Which of 13 crystals of two elements has a maximum zone-centre phonon frequency without LO shift of 209.2 cm⁻¹, within 20.0 cm⁻¹? The maximum zone-centre phonon frequency without LO shift is calculated for one candidate at a time, with PBEsol in VASP. The following table gives the volume per atom of each candidate. All values come from earlier calculations.

```
candidate           volume per atom (Å³)
PbO2 (Pbcn)                       13.735
RhTe2 (CdI2 type)                 23.341
AgMo (WC type)                    15.862
KI (CsCl type)                    37.884
CdTe (wurtzite)                   34.233
TiMo3 (Immm)                      15.288
MgZr3 (Pm-3n)                     21.918
HfRe2 (P6_3/mmc)                  16.815
MgZr3 (I4/mmm)                    21.653
SiGe (P6_3/mmc)                   21.223
GaN (wurtzite)                    11.360
SrBi3 (Cu3Au type)                31.043
CeB6 (Pm-3m)                       9.774
```

Guide for this search: among crystals of two elements, those with a larger volume per atom mostly have a lower maximum zone-centre phonon frequency without LO shift. This comes from earlier results.

Candidate 1 is CdTe. The calculated maximum zone-centre phonon frequency without LO shift is 145.0 cm⁻¹. The result is below the target. SrBi3 has a smaller volume per atom (31.043 Å³) and is tried next. It gives 121.4 cm⁻¹. SrBi3 went the wrong way. So the volume per atom alone does not decide the result. The search continues. Since the value is too low, the next choice is RhTe2, whose volume per atom is smaller at 23.341 Å³. The result is 197.3 cm⁻¹. This crystal fits. The search is complete after three runs.